Problem: at which biaxial strain in the (111) plane does the volume per atom of FeSi (P2_13) reach 10.922 Å³, within 0.010 Å³? I answer this with PBE calculations in VASP 6.6.1. Runs are only possible at -0.5, 0, +0.5 and +1 %.

I start at 0 %, which gives 10.999 Å³.
The result is too high. I know that stretching a crystal usually gives it more volume, so the next setting is -0.5 %. It gives 10.919 Å³.
With this I have met the target of 10.922 Å³ after two runs.